We want the biaxial strain in the (001) plane at which AgSbS2 (Pmmm) has a density of 5.09 g/cm³. A deviation of up to 0.01 g/cm³ is acceptable. The calculations use PBEsol in VASP. The calculations are limited to the settings 0, +0.8, +1.6 and +2.4 %.

Step 1: run at +1.6 %. The value is 5.04 g/cm³.
The value so far is too low. We know that stretching a crystal usually lowers its density. This tells us which side to search. The next setting is +0.8 %, and it gives 5.09 g/cm³.
The value matches the target within the tolerance. The search is complete after two runs.